Screening crystals that contain magnesium by their Debye temperature

Calculations with PBEsol in VASP are used to identify which of 11 crystals that contain magnesium reaches a Debye temperature of 199 K, within 10 K, by taking the candidates one at a time.

Earlier calculations give the volume per atom of each candidate, and these values are listed in the table below.

```
candidate           volume per atom (Å³)
MgScAu2 (Heusler)                   18.0
MgCoF4 (Cmmm)                       11.2
Mg5Zn2O7 (R-3m)                      9.5
Mg2InAgSe4 (I-42m)                  26.7
CaMgCdSb2 (P3m1)                    27.8
Mg2Ge2SbAs2P (C2)                   25.4
Mg2ZnCdSe4 (C2/m)                   20.4
MgTiN2 (I-42d)                      12.4
Mg2SiSe4 (spinel)                   22.0
LiMg2Pt (Heusler)                   16.1
CaMgGe2O6 (R-3)                     12.3
```

Earlier results for crystals that contain magnesium show that those with a larger volume per atom mostly have a lower Debye temperature. This trend guides the choice of which candidate to try next.

1. Taking MgCoF4 first, we obtain 492 K.
2. Because the last value is too high, the next candidate should have a larger volume per atom. Mg2SiSe4, at 22.0 Å³, is chosen and yields 313 K.
3. Since the value lies above the target, we turn to a crystal with a larger volume per atom, namely Mg2InAgSe4 with 26.7 Å³, and obtain 198 K.

With that, the search is over, since this crystal matches the target within the tolerance after three runs.